The aim of this series of runs is to find the pressure at which the lattice parameter a of CoNi4Si10 (I4/m) reaches 8.31 Å, within 0.01 Å. Each run is an r2SCAN calculation in VASP. Because runs are possible only at 0, 2.5, 5 and 10 GPa, any setting outside this list lies beyond what the data set can address.

The first run, at 0 GPa, gives 8.45 Å.

The value so far was too high, and since pressure usually shortens the lattice parameters, the search moved to 5 GPa, which gave 8.38 Å.

A straight line through the last two runs reaches the target at about 10.0 GPa. The nearest available setting is 10 GPa, and the run there gives 8.32 Å.

As this lies within the tolerance of the target, the search ended at this point.